## Locating a chosen effective hole mass among crystals of space group Cm

This section searches 10 crystals of space group Cm for a crystal with an effective hole mass of 2.7 mₑ, to within 0.1 mₑ. Each candidate in turn is calculated in SIESTA 5.4.2 with PBE.

For every candidate the minimum direct gap is already known from earlier calculations. The table below collects these values.

| candidate | minimum direct gap (eV) |
|---|---|
| InB2N3 | 2.61 |
| Rb2BrClO6 | 3.62 |
| K2BrClO6 | 3.56 |
| Cs2BrClO6 | 3.71 |
| Zn6TeS5 | 0.97 |
| Ga5InP6 | 1.06 |
| Y3AlGa2N6 | 1.81 |
| Zn3HgS4 | 1.25 |
| GeSnO3 | 0.47 |
| GaInBP3 | 0.32 |

For crystals of space group Cm, earlier results link a larger minimum direct gap to a larger effective hole mass in most cases. The choice of the next candidate follows this rule.

1. Calculated first, Zn6TeS5 has an effective hole mass of 0.3 mₑ.
2. Since the value falls short of the target, the search moves to Cs2BrClO6, whose minimum direct gap of 3.71 eV is larger. Its result is 2.7 mₑ.

That matches the target of 2.7 mₑ within the tolerance, so this is the crystal that was looked for.